The target is an electron affinity of 3.615 eV ± 0.020 eV for ZnSe (zinc blende). The thickness of a film with (110) faces is varied, and each setting is evaluated with PBEsol in SIESTA. Calculations are available only at 6.1, 8.1, 10.1 and 12.2 Å.

The search was started at 6.1 Å, where a value of 3.442 eV was obtained.

A value that was too low was obtained with the first run, which used an extreme setting. Settings on one side only are left to be tried. 10.1 Å was run next and yielded 3.710 eV.

With the target between the values at 6.1 Å and 10.1 Å, an intermediate setting of 8.1 Å was chosen. This yielded 3.615 eV.

This lies within the tolerance, and the search was completed.